Among 11 crystals of four elements, one is sought whose effective electron mass is 0.594 mₑ within 0.020 mₑ. Calculations with r2SCAN in VASP are run on one candidate after another. Relaxation of the structures was done separately, with PBE.

We have the minimum direct gap for all candidates from earlier calculations. They are listed here.

| candidate | structure | minimum direct gap (eV) |
|---|---|---|
| SiGeN2O | Cc | 4.2 |
| Al4Ga4P7N | Cm | 0.5 |
| LaYGa2O6 | P-3m1 | 3.2 |
| Na2SnI3Br3 | Fmm2 | 0.8 |
| ZrHfGe2O8 | P2 | 4.0 |
| La2LuY3O9 | Cm | 4.2 |
| BaSrHf2O6 | Imm2 | 4.4 |
| CdSi2PbO7 | C2 | 1.7 |
| Al2Ga2As3P | Cm | 1.3 |
| CuSbSO | R3m | 1.6 |
| Li3SbAs2O6 | C2/m | 0.9 |

The choice is guided by earlier results for crystals of four elements. There, crystals with a larger minimum direct gap mostly had a larger effective electron mass.

1. The first candidate is SiGeN2O. Its effective electron mass comes out at 0.415 mₑ.
2. That is below the target. A crystal with a larger minimum direct gap should help, so BaSrHf2O6 (4.4 eV) is next, giving 0.599 mₑ.

That fits the target of 0.594 mₑ. The crystal is found after two runs.